The minimum direct gap of crystals that contain aluminium: a search for a target value

Our question: which of 10 crystals that contain aluminium has a minimum direct gap of 7.33 eV, within 0.30 eV? We calculate the minimum direct gap for one candidate at a time, with PBE+D3(BJ) in CP2K 2026.2. The structures used here were not relaxed with the same method. They had been relaxed with r2SCAN first. We already know the mean atomic mass for every candidate. Here it is:

| candidate | mean atomic mass (u) |
|---|---|
| Cs2NaAlF6 (Fm-3m) | 43.0 |
| AlGa2AsP2 (P3m1) | 50.5 |
| Al2In3Sb5 (C2) | 100.7 |
| AlGa4As5 (R3m) | 68.0 |
| Al4GaP5 (Imm2) | 33.3 |
| Al2Ga3Sb5 (C2) | 87.2 |
| K2NaAlF6 (Fm-3m) | 24.2 |
| GaAlN2 (P-4m2) | 31.2 |
| MgAlInO4 (Imma) | 32.9 |
| Al2B3Sb5 (C2) | 69.5 |

Here a rule from crystals that contain aluminium helps. As the mean atomic mass goes up, the minimum direct gap mostly goes down in these crystals. We choose accordingly.

We start with Al4GaP5. The result is 1.66 eV. Since the value is too low, a crystal with a lower mean atomic mass is chosen next. This is GaAlN2, with 31.2 u, and it gives 2.82 eV. With the result below the target, the search moved to K2NaAlF6, whose mean atomic mass is lower at 24.2 u, and obtained 7.33 eV. This crystal is the one we were looking for.